We determine the strain along [100] under uniaxial stress for which the band gap of Si3Ge2SnN8 (C2/m) equals 1.23 eV within 0.01 eV, and we do so by running LDA calculations in VASP. For the geometry, we rely on a prior relaxation with PBEsol. The calculations are possible at 0, +1.2, +2.4 and +3.6 % and at no other setting.

The search starts at +2.4 %, where the result is 1.03 eV.

The result falls short of the target. To find the direction, we need a second run, and at 0 % it gives 1.23 eV.

Since the value is within the tolerance, the search ends.